This part records a search among 15 crystals of four elements for a band gap of 0.62 eV, within 0.10 eV. Each candidate was calculated on its own with optB88-vdW in CP2K. I took the crystal structures as relaxed with PBEsol and did not relax them again. Here are the candidates with their mean atomic mass, which I had before the search.

| candidate | structure | mean atomic mass (u) |
|---|---|---|
| AuPb2SbTe5 | P3m1 | 152.35 |
| Hf2Ti2ZnAu | Cm | 119.18 |
| Sc2AlIn2N5 | Imm2 | 41.66 |
| GeSnSb4Se8 | Cm | 93.58 |
| ZrHfSnSe6 | P3m1 | 95.81 |
| ZrTi3Si2Ge2 | Pmm2 | 54.53 |
| Al2Ga3BN6 | Cm | 29.83 |
| KAlSiO4 | P6_3 | 22.59 |
| NaHfCuSe3 | Pnma | 83.66 |
| Ba2ZnWO6 | Fm-3m | 61.99 |
| Ta2VWC2 | P3m1 | 103.45 |
| Al2GaBN4 | P3m1 | 23.82 |
| LuYPt2Sb2 | P-4m2 | 149.59 |
| Cs2AgSbBr6 | P4/mmm | 97.49 |
| LuY3Pt4Sb4 | P-43m | 142.42 |

Among crystals of four elements, the earlier calculations mostly pair a higher mean atomic mass with a smaller band gap. I applied this rule only to crystals of four elements when choosing the next candidate.

1. The first candidate was Al2GaBN4. Its band gap came out as 3.51 eV.
2. Too high. I picked Ta2VWC2 next, with a higher mean atomic mass of 103.45 u, and obtained 0.00 eV.
3. From a linear estimate through the last two results, the target lies near a mean atomic mass of 89.38 u. The closest remaining candidate is GeSnSb4Se8, at 93.58 u. It gave 0.00 eV.
4. Since the result was too low, the next candidate needed a lower mean atomic mass. I chose NaHfCuSe3, with 83.66 u, and got 0.43 eV.
5. That is too low, so I moved to a crystal with a lower mean atomic mass: Ba2ZnWO6, at 61.99 u. It gave 3.10 eV.

The search ended with no crystal found. From the rule I followed and the values collected so far, I expected the mean atomic mass of the wanted crystal to fall between 61.99 u and 83.66 u. No candidate left untried has a mean atomic mass in that interval. Of the crystals I did compute, NaHfCuSe3 came closest, with 0.43 eV.